Among 14 crystals that contain beryllium, the one with an elastic constant C44 of 80.6 GPa, within 3.0 GPa, is sought. Candidates are calculated one after another with PBEsol, using the unnamed code. Earlier calculations give the following values of mean nearest-neighbour distance for the candidates.

```
candidate       structure  mean nearest-neighbour distance (Å)
Li2BeSnS4             I-4                               2.2214
Be2InCuS4           I-42m                               2.1901
BeCd4Se5              I-4                               2.4307
Be4CdTe5            I-4m2                               2.4737
Zn3Be2SeS4            R3m                               2.1980
BeCd5Se3S3           P3m1                               2.4556
BeCu2GeTe4            I-4                               2.4830
Be4Se3O             P-43m                               1.9319
Be4Te3O             P-43m                               2.0245
Be2AlCuS4           I-42m                               2.1542
BeCd5Te4Se2          P3m1                               2.6406
Be2C         antifluorite                               1.8666
Mg4BeSe5              I-4                               2.4020
Zn3BeSeS3             R3m                               2.2158
```

Earlier results for crystals that contain beryllium show that a larger mean nearest-neighbour distance mostly goes with a lower elastic constant C44. This tendency guided the choice of candidates.

Mg4BeSe5 is calculated first and gives 26.6 GPa.

To raise the result, a candidate with a smaller mean nearest-neighbour distance is selected: Be2AlCuS4 (2.1542 Å), giving 65.2 GPa.

By a straight line through the last two points, the target corresponds to a mean nearest-neighbour distance of about 2.0553 Å. Be4Te3O, with 2.0245 Å, is the closest of the remaining crystals and gives 61.8 GPa.

Contrary to the rule of thumb, Be4Te3O gives a value further from the target. The mean nearest-neighbour distance is therefore not the sole factor, and the search goes on. Since the result is too low, Be4Se3O is chosen next for its smaller mean nearest-neighbour distance of 1.9319 Å. Its calculated value is 82.5 GPa.

As the result lies within the tolerance, the search ended with this crystal.